One candidate at a time, PBE0@PBE calculations in GPAW 26.7.0 give the electron affinity of 12 films with (100) faces, until one reaches 0.6 eV within 0.1 eV. The crystal structures were relaxed beforehand with PBE. From earlier calculations, the candidates have the following band gaps.

```json
[
  {"candidate": "SiO2(100)", "crystal structure": "rutile", "film": "8.5 Å", "band gap (eV)": 7.27},
  {"candidate": "YTeF(100)", "crystal structure": "P4/nmm", "film": "8.1 Å", "band gap (eV)": 2.85},
  {"candidate": "AlGa4P5(100)", "crystal structure": "Imm2", "film": "7.8 Å", "band gap (eV)": 2.69},
  {"candidate": "Al2BN3(100)", "crystal structure": "Cmc2_1", "film": "13.4 Å", "band gap (eV)": 4.73},
  {"candidate": "HfO2(100)", "crystal structure": "P4_2/nmc", "film": "7.2 Å", "band gap (eV)": 6.34},
  {"candidate": "NaBiSeS(100)", "crystal structure": "Pmn2_1", "film": "8.4 Å", "band gap (eV)": 1.94},
  {"candidate": "AlB2N3(100)", "crystal structure": "I-4m2", "film": "8.2 Å", "band gap (eV)": 3.65},
  {"candidate": "Cd3TeSeS(100)", "crystal structure": "Imm2", "film": "8.9 Å", "band gap (eV)": 2.55},
  {"candidate": "LaNbSi2O8(100)", "crystal structure": "I-4m2", "film": "10.4 Å", "band gap (eV)": 5.00},
  {"candidate": "BeO(100)", "crystal structure": "P4_2/mnm", "film": "7.0 Å", "band gap (eV)": 7.98},
  {"candidate": "GaIn2N3(100)", "crystal structure": "Cmc2_1", "film": "10.4 Å", "band gap (eV)": 1.92},
  {"candidate": "AlGa2As3(100)", "crystal structure": "Imm2", "film": "10.2 Å", "band gap (eV)": 2.21}
]
```

For films with (100) faces, earlier results show that a larger band gap mostly goes with a smaller electron affinity, and the choice of candidates follows this. AlGa2As3(100) comes first and gives 3.6 eV. Too high, so we move to a larger band gap: BeO(100), with 7.98 eV, gives 0.6 eV. This crystal satisfies the target within tolerance and is the one sought.